At which strain along [010] under uniaxial stress does the volume per atom of Al2Ga3InN6 (Pm) reach 11.84 Å³, within 0.01 Å³? We answer this with r2SCAN calculations in VASP 6.6.1. The calculations can be set up for the following settings and no others: -1, 0, +1 and +2 %.

A first run at 0 % returns 11.73 Å³. It is known that stretching a crystal usually gives it more volume. The value so far is too low, so the next run uses +2 %, with a result of 11.84 Å³. This falls within the tolerance. The search is complete after two runs.